The volume per atom of Li13Sn5 (P-3m1) should come to 16.62 Å³, within 0.20 Å³. I search over the pressure, with SevenNet-0 in SevenNet 0.13.0. Runs are possible at 0, 3, 6 and 9 GPa only.

First run, at 0 GPa: 18.09 Å³.

So far the result is too high. I know that pressure lowers the volume per atom. That points to 3 GPa, and there I got 16.74 Å³.

This result is within the tolerance, so no further runs are needed.